Searching among crystals that contain zinc for a chosen longitudinal speed of sound

Which of these 14 crystals that contain zinc has a longitudinal speed of sound of 5.1 km/s, within 0.1 km/s? To find out, we calculate the longitudinal speed of sound candidate by candidate, with SevenNet-l3i5 in SevenNet 0.13.0.

The table below summarizes the volume per atom of each candidate, taken from earlier calculations.

```
candidate     structure  volume per atom (Å³)
Na6ZnAl2           C2/m                27.706
Zn3TeSeS           P3m1                24.450
Ta2ZnO6        P4_2/mnm                11.878
KNaZn2F6          Fm-3m                13.713
Ca2ZnCdS4        P4/mmm                21.354
Zn3Si2GeP6         P31m                20.027
ZnAlInO4           Imma                11.520
Ba3ZnP2O         P4/mmm                31.224
ZrZnO3              R3c                12.188
Zn3CdO4           Pm-3m                11.227
MgZnSe2            P3m1                25.381
Zn6Be2TeSeS6         Pm                20.390
ZnCd3F8            Cmmm                15.025
ZnCd5SeS5            P2                25.672
```

In earlier results for crystals that contain zinc, crystals whose volume per atom is larger mostly have a longitudinal speed of sound that is lower. This gives us a reasonable order in which to try the candidates.

We start the search with ZnAlInO4 and obtain 6.8 km/s. The result is above the target. We therefore choose a candidate with a larger volume per atom, namely Zn3TeSeS at 24.450 Å³, and obtain 4.0 km/s. A linear estimate gives a volume per atom of about 19.370 Å³. Among the remaining candidates, Zn3Si2GeP6 comes closest at 20.027 Å³. It gives 5.1 km/s. With this, the target of 5.1 km/s is met, and the search among the crystals ends.